The search covers 8 crystals of two elements, with the aim of finding a density of 2.31 g/cm³ (tolerance 0.20 g/cm³). Candidates were calculated one after another with optB88-vdW in CP2K. For all candidates, the mean atomic mass is already known and is given in the following table.

| candidate | structure | mean atomic mass (u) |
|---|---|---|
| ScC | rock salt | 28.48 |
| PdTe | zinc blende | 117.01 |
| TaS2 | P6_3/mmc | 81.69 |
| SO2 | Aea2 | 21.35 |
| BN | Fmm2 | 12.41 |
| SrSi | Cmcm | 57.85 |
| RbBr | rock salt | 82.69 |
| AuBi | NiAs type | 202.97 |

Within crystals of two elements, earlier results link a higher mean atomic mass to a higher density in most cases. The candidates were chosen on this basis.

For SrSi, the first candidate, the calculated density is 3.51 g/cm³.

This is above the target, so a crystal with a lower mean atomic mass was chosen next: ScC, whose mean atomic mass is 28.48 u. It gives 3.71 g/cm³.

The result for ScC moved away from the target, contrary to the rule of thumb, so the mean atomic mass alone does not determine the outcome. The search was continued. To lower the result, a candidate with a lower mean atomic mass was selected: BN, with 12.41 u. It gives 2.27 g/cm³.

This crystal meets the criterion, and the search stops here.